Candidates among crystals that contain oxygen for a required maximum lasting d-shell moment

Calculations with PBEsol+DMFT in w2dynamics were performed for one candidate at a time, in order to identify among 13 crystals that contain oxygen one whose maximum lasting d-shell moment is 4.661 μB, within 0.200 μB. Relaxation of the crystal structures had been carried out with r2SCAN before these calculations. The DMFT results are for the paramagnetic state at 600 K. Earlier calculations have provided the maximum instantaneous d-shell moment for each candidate. These values are given below.

| candidate | max. instantaneous moment of a d shell (μB) |
|---|---|
| Ba2Fe2Se2Cl2O (I4/mmm) | 3.87 |
| VIrO4 (Cmmm) | 2.18 |
| V4C3O (R-3m) | 1.80 |
| CuSnO3 (R-3) | 0.97 |
| TiNiO3 (R-3) | 1.89 |
| TiGeO4 (F-43m) | 1.21 |
| VCu3O4 (I-42m) | 1.59 |
| Ba2TaFeO6 (P4/mmm) | 4.68 |
| SrNi2O6 (P-31m) | 1.26 |
| BaMo2O6 (P-31m) | 1.66 |
| TaRuPb2O6 (P4/mmm) | 1.35 |
| Ca2NbO4 (I4/mmm) | 1.49 |
| Mn3WO6 (R-3) | 4.84 |

For crystals that contain oxygen, earlier results indicate that the maximum lasting d-shell moment is mostly larger where the maximum instantaneous d-shell moment is larger. This was taken into account when the candidates were chosen. The search was begun with V4C3O, for which 0.259 μB was obtained. A crystal with a larger maximum instantaneous d-shell moment was needed after this low value, and Mn3WO6, at 4.84 μB, was calculated, giving 4.825 μB. This crystal was therefore identified as the one sought, after two runs.